A survey of crystals that contain silver in search of a wanted minimum direct gap

Suppose we need a crystal with a minimum direct gap of 1.009 eV, within 0.040 eV, from a set of 10 crystals that contain silver. Calculations with PBE in PySCF 2.15.1 are done for one candidate after another. Before these calculations, all structures were relaxed with PBEsol.

The candidates and their known mean atomic mass are these:

```
candidate   structure  mean atomic mass (u)
Al2CuAgSe4        I-4                 67.66
AgSbSe2          P3m1                 96.89
LuZnAgP2         P3m1                 82.03
Ag2SiTe3           Cc                104.44
Ag2Se            Cmcm                 98.24
CuAgBr2           R3m                 82.81
KAgH2O2            Pm                 30.16
ScInAg2O4       P-3m1                 54.94
AlInAg2Se4        I-4                 84.18
Ga2CuAgSe4        I-4                 78.34
```

Earlier results help here. Among crystals that contain silver, those whose mean atomic mass is higher mostly have a minimum direct gap that is smaller, and this guides the choice. The search opens with AlInAg2Se4, whose minimum direct gap is 0.544 eV. That falls short, so a crystal with a lower mean atomic mass is next. For Al2CuAgSe4, with a mean atomic mass of 67.66 u, we find 1.021 eV. This is the crystal that was sought, so the search ends here.